This search addresses the strain along [010] under uniaxial stress at which SnSiO4 (P2) attains a density of 4.30 g/cm³ (tolerance 0.01 g/cm³), using VASP at the PBEsol level. No settings other than -4.5, -3, -1.5 and 0 % were available for the calculations.

An initial run at -3 % yields 4.25 g/cm³.

-4.5 % was tried next, because the value so far was too low and stretching a crystal usually lowers its density. It gave 4.29 g/cm³. This result is within the tolerance, so the search was concluded.